Task: find the share of Cd replaced by Mg at which CdO (wurtzite) has a mean nearest-neighbour distance of 1.97 Å (tolerance 0.01 Å). Calculations are run with PBEsol in VASP. The available settings are limited to 0, 25, 50, 75 and 100 %.

The first run is made at 25 %. Result: 2.11 Å. Above target. To learn the direction, 75 % is tried next: 1.99 Å. Further in the same direction, at 100 %, a value of 1.97 Å is found. The result lies within the tolerance of the target, so the search was ended after three runs.